## Screening crystals of space group I4/mmm that contain gold for a target maximum zone-centre phonon frequency without LO shift

The aim is to find which of 11 crystals of space group I4/mmm that contain gold has a maximum zone-centre phonon frequency without LO shift of 147.99 cm⁻¹, within 3.00 cm⁻¹. The maximum zone-centre phonon frequency without LO shift is calculated for one candidate at a time with PBEsol in GPAW.

Each candidate's mean atomic mass is known beforehand and is given in the table below.

| candidate | mean atomic mass (u) |
|---|---|
| YAu2 | 161 |
| Hf2Au | 185 |
| AlAu2 | 140 |
| Zr2Au | 126 |
| Ag5Au4 | 147 |
| TiAu2 | 147 |
| HfAu2 | 191 |
| Zn2Au | 109 |
| Au3Sn | 177 |
| InAu2 | 170 |
| ZrAu2 | 162 |

The candidates are crystals of space group I4/mmm that contain gold. For such crystals of space group I4/mmm that contain gold, earlier results link a higher mean atomic mass with a lower maximum zone-centre phonon frequency without LO shift in most cases. The choice relies on this link. The search starts with Au3Sn, which gives 127.91 cm⁻¹. The result is too low, so the next candidate has a lower mean atomic mass: YAu2, at 161 u. It gives 172.63 cm⁻¹. On a linear estimate, the target corresponds to a mean atomic mass of about 170 u. Among the candidates not yet tried, InAu2 is closest with 170 u. Its result is 150.02 cm⁻¹. This crystal meets the target, which ends the search.